The biaxial strain in the (001) plane required for a target in-plane stress in Mg2ZnCdO4 (Pm)

The aim was to find the biaxial strain in the (001) plane for which the in-plane stress of Mg2ZnCdO4 (Pm) equals -2.7 GPa within 0.3 GPa. All runs used PBEsol in Quantum ESPRESSO 7.5. Calculations are available only at the following settings: -2, -1, +1 and +2 %.

The search started at +2 % with a result of 3.0 GPa.

It is known that more stretching needs more tensile stress. As the value so far was too high, the search moved to +1 %, where the result was 1.5 GPa.

From a linear estimate based on the last two runs, the target should be reached near -1.8 %. The run at -2 %, the nearest available setting, gives -2.9 GPa.

The tolerance is thus satisfied, and the search terminates after three runs.